Searching among crystals that contain lutetium for a given formation energy

Using PBEsol in VASP 6.6.1, we calculate the formation energy of one candidate after another from 10 crystals that contain lutetium until one comes within 0.100 eV/atom of -3.556 eV/atom. The mean atomic mass is already known for every candidate and is listed in the table below.

```
candidate	structure	mean atomic mass (u)
LuSe	rock salt	126.97
LuCuPI	P3m1	99.10
LuScOs4	P6_3mc	163.47
LuScNi2Sb2	R3m	96.81
La5LuO9	R3	67.57
La4LuYO9	Cm	64.23
Lu3N2	R-3m	110.58
LuAgSe2	P2_12_12_1	110.20
La2LuTaO7	Cmmm	67.79
LuAl2InO6	R3	43.97
```

The choice is guided by earlier results for crystals that contain lutetium, in which those with a higher mean atomic mass mostly have a higher formation energy as well. The first candidate is LuSe, whose formation energy comes out as -1.672 eV/atom. The result is above the target. We therefore move to a lower mean atomic mass and take La2LuTaO7 (67.79 u), which gives -3.350 eV/atom. From the last two results, a straight line suggests a mean atomic mass of about 60.52 u. The remaining candidate closest to this is La4LuYO9 (64.23 u), giving -3.524 eV/atom. The result fits the target, so this is the crystal in question. In all, three runs were made.